**A search among crystals that contain indium for a chosen Young's modulus**

In this section I look among 13 crystals that contain indium for one whose Young's modulus is 66 GPa, to within 2 GPa. Each candidate was calculated in turn with PET-OMAD-S, using UPET.

For each candidate I already have the formation energy from previous calculations, which the following table lists.

```json
[
  {"candidate": "Al3In3Sb5As (Pm)", "formation energy (eV/atom)": -0.11},
  {"candidate": "AlIn3Sb2N2 (Pmm2)", "formation energy (eV/atom)": 0.05},
  {"candidate": "In2AuSb2 (P-1)", "formation energy (eV/atom)": -0.05},
  {"candidate": "Ga2In2SbAs3 (Pmm2)", "formation energy (eV/atom)": -0.19},
  {"candidate": "In4SbAsP2 (Cm)", "formation energy (eV/atom)": -0.15},
  {"candidate": "VInCd2As4 (I-4)", "formation energy (eV/atom)": 0.01},
  {"candidate": "Al7InSb2As2P4 (Cm)", "formation energy (eV/atom)": -0.34},
  {"candidate": "AlGa2InSbAs3 (Pmm2)", "formation energy (eV/atom)": -0.24},
  {"candidate": "Ga4InAs2P3 (R3m)", "formation energy (eV/atom)": -0.31},
  {"candidate": "Al3In2SbAs4 (Cm)", "formation energy (eV/atom)": -0.27},
  {"candidate": "Ga2In5P7 (R3m)", "formation energy (eV/atom)": -0.23},
  {"candidate": "InPt5P (P4/mmm)", "formation energy (eV/atom)": -0.46},
  {"candidate": "GaInCdTe4 (I-4)", "formation energy (eV/atom)": -0.33}
]
```

My choice is guided by earlier results for crystals that contain indium, in which those with a higher formation energy mostly show a lower Young's modulus. The search starts with Al3In3Sb5As. Its Young's modulus is 59 GPa. Too low. The next choice is therefore In4SbAsP2, with a lower formation energy of -0.15 eV/atom. Its result is 65 GPa. This crystal is the one sought, and two runs were enough to find it.